# Finding a crystal with a target minimum direct gap among crystals of two elements

Among 10 crystals of two elements, we look for one whose minimum direct gap comes to 4.499 eV, with a tolerance of 0.040 eV. We compute the minimum direct gap candidate by candidate, using LDA in SIESTA 5.4.2. The calculations use crystal structures that we relax beforehand with rVV10. The following table gives the mean atomic mass for each candidate, which is known before the search.

```
candidate	structure	mean atomic mass (u)
SnSe	Pnma	98.8
ZrS2	R-3m	51.8
GeTe	wurtzite	100.1
MoS2	P6_3/mmc	53.4
SnS2	CdI2 type	60.9
GeTe	Pnma	100.1
GeTe	rock salt	100.1
SnS2	R-3m	60.9
SiC	zinc blende	20.0
FeCl3	R-3	40.5
```

Among crystals of two elements, a higher mean atomic mass mostly goes with a smaller minimum direct gap, according to earlier results. This guides which candidate I pick next.

We begin the search with SnS2 (CdI2 type). Its minimum direct gap comes out as 1.096 eV. To raise the result, we look for a crystal with a lower mean atomic mass. SiC, at 20.0 u, gives 4.498 eV. The search stops here, after two runs, because this crystal meets the target closely enough.